The question here is which of 16 crystals that contain zinc has a volume per atom of 25.13 Å³, within 0.90 Å³. We calculate the volume per atom one candidate at a time, with PBEsol in SIESTA.

For every candidate the mean atomic mass is known in advance, as shown here.

```
candidate	structure	mean atomic mass (u)
ZnCdHg3Te4Se	Cm	136.89
Mg2Zn2SeS3	P1	44.32
ZnCuSi	P-62m	52.34
Ca2ZnH6	I4/mmm	16.84
ZnCo6GeC2	P4/mmm	51.56
ZnCd3Se2S2	Cmm2	78.08
LiLaZn4Ge4	P4mm	69.79
ZnCdTe2	R-3m	108.25
Mg2ZnO3	P-3m1	27.00
HfZn3AlGa2	C2/m	77.29
ZnHg3Te4	P-43m	147.19
Mg4ZnO5	C2/m	24.26
ZnHg2Te3	P3m1	141.56
Zn2CoAu	P4/mmm	96.67
Zn8Te3Se3S2	Pm	75.43
Zn3CdTe4	Pmm2	102.37
```

Among crystals that contain zinc, a higher mean atomic mass has mostly gone with a larger volume per atom in earlier results, and the search uses this to choose candidates.

For Mg2ZnO3, the first candidate, we get 9.56 Å³.

Too low, so we pick a candidate with a higher mean atomic mass. Zn3CdTe4 has 102.37 u and gives 30.10 Å³.

A straight line through the last two results puts the target at a mean atomic mass of about 84.13 u. Of the candidates left, ZnCd3Se2S2 comes nearest with 78.08 u, and it gives 25.39 Å³.

Since the value is within the tolerance, this is the crystal the search was meant to find.